**Lattice parameter b of Ge2BiSb3Te8 (Cm) as a function of pressure**

Target: a lattice parameter b of 4.310 Å ± 0.008 Å for Ge2BiSb3Te8 (Cm), by adjusting the pressure. Calculations: PET-OMat-S, UPET. Runs are only possible at the settings 0, 1.5, 3 and 4.5 GPa.

At 0 GPa, the calculation gives 4.328 Å. Pressure usually shortens the lattice parameters. With the value so far too high, the search continues at 1.5 GPa, which yields 4.288 Å. The closest result is 4.328 Å for 0 GPa, which is still outside the tolerance. Its neighbour setting gives a result on the other side of 4.310 Å, so the target lies between 0 GPa and 1.5 GPa. A straight line through both results crosses the target at about 0.7 GPa.